### Adjusting biaxial strain in the (110) plane to reach a chosen maximum zone-centre phonon frequency without LO shift in LaZn (CsCl type)

The aim of this search is to find the biaxial strain in the (110) plane at which the maximum zone-centre phonon frequency without LO shift of LaZn (CsCl type) reaches 116.65 cm⁻¹, within 0.60 cm⁻¹. Each setting is checked by a calculation with PET-OMat-S in UPET 0.3.1. Runs are possible only at the following settings: -1.5, -1, -0.5 and 0 %.

The first run, at -1 %, gives 120.24 cm⁻¹. As the result is too high and the direction of change is not yet known, the workflow tries -0.5 % next and obtains 116.24 cm⁻¹.

This result lies within the tolerance around the target of 116.65 cm⁻¹, so the search stops here after two runs. The runs, when interpolated, put the setting for exactly 116.65 cm⁻¹ at roughly -0.551 %.